ZrTi7Si8 (Pmmm), volume per atom. Want 14.851 Å³, within 0.010 Å³. Will scan strain along [100] under uniaxial stress. MACE-MPA-0 calculations in MACE. We can compute at -1, 0, +1 and +2 % and at no other settings.

Run 1, at 0 %, gives 14.915 Å³. Value too high at this point. Stretching a crystal usually gives it more volume, so we try −1 % next. The run gives 14.853 Å³. The result is within the tolerance. The search is finished after two runs.